Search over 9 crystals of four elements for a shear modulus of 100.0 GPa, within 3.0 GPa. Method: PET-MAD-S 1.6. Program: UPET. One candidate per run. Known mean nearest-neighbour distance, taken from earlier calculations, per candidate:

```json
[
  {"candidate": "Zr3TaSi2Ge2", "structure": "Pm", "mean nearest-neighbour distance (Å)": 2.61},
  {"candidate": "Li2AlInSe4", "structure": "I-4", "mean nearest-neighbour distance (Å)": 2.46},
  {"candidate": "Ta2VCN2", "structure": "Amm2", "mean nearest-neighbour distance (Å)": 2.01},
  {"candidate": "Na2TiCrO6", "structure": "P4/mmm", "mean nearest-neighbour distance (Å)": 1.99},
  {"candidate": "Be4HgSe4S", "structure": "Imm2", "mean nearest-neighbour distance (Å)": 2.26},
  {"candidate": "Al3GaSb2As2", "structure": "Pm", "mean nearest-neighbour distance (Å)": 2.53},
  {"candidate": "MgCu2GeSe4", "structure": "I-42m", "mean nearest-neighbour distance (Å)": 2.43},
  {"candidate": "KYPt2P2", "structure": "Pmm2", "mean nearest-neighbour distance (Å)": 2.60},
  {"candidate": "In2B2AsP3", "structure": "Pmm2", "mean nearest-neighbour distance (Å)": 2.18}
]
```

For crystals of four elements, earlier results indicate that the shear modulus is mostly lower where the mean nearest-neighbour distance is larger. The search uses this to decide which candidate to try.

The search starts with Al3GaSb2As2. The result is 33.2 GPa.

The result is below the target. Be4HgSe4S has a smaller mean nearest-neighbour distance (2.26 Å) and is tried next. It gives 42.3 GPa.

Below the target. A smaller mean nearest-neighbour distance is needed, so Na2TiCrO6 comes next, with 1.99 Å. Its result is 101.1 GPa.

This crystal meets the target. Done.